This study identifies, by calculation, the biaxial strain in the (0001) plane required for the strain normal to the plane of Al3SbAs2 (P3m1) to equal −0.432 % within 0.040 %. All runs use r2SCAN+D3(BJ) as implemented in VASP 6.6.1. Runs are available exclusively at -1, -0.5, +0.5 and +1 %, and no intermediate settings were examined.

At +0.5 %, the first run returns −0.216 %. The present value is too high. Because a crystal that is stretched in a plane usually gets thinner across it, the appropriate next setting is +1 %, and this yields −0.427 %. The target is reproduced within the tolerance, and the search terminates at this point.